**Share of Mn replaced by Re and the Sommerfeld coefficient of Mn2Al (I4/mmm)**

This section records a search for the share of Mn replaced by Re at which the Sommerfeld coefficient of Mn2Al (I4/mmm) equals 1.756 mJ/(K²·mol of atoms) to within 0.060 mJ/(K²·mol of atoms). All runs used PBEsol+DMFT in w2dynamics 1.1.5 on the bands of Quantum ESPRESSO 7.5. For the structures I relied on a prior relaxation with r2SCAN. The calculations assume a paramagnet at 600 K. Calculations are possible at 0, 25, 50 and 75 % only, and at no other setting.

The first run, at 0 %, gives 3.014 mJ/(K²·mol of atoms).

At the extreme setting used first, the result was too high. I therefore turned to the remaining side and ran 25 %, which gives 2.790 mJ/(K²·mol of atoms).

That was the right direction, but not far enough. The next run, at 50 %, gives 2.015 mJ/(K²·mol of atoms).

Since the step went the right way but stopped short, I continued to 75 %, which gives 1.727 mJ/(K²·mol of atoms).

With this result the search is finished, after four runs in total.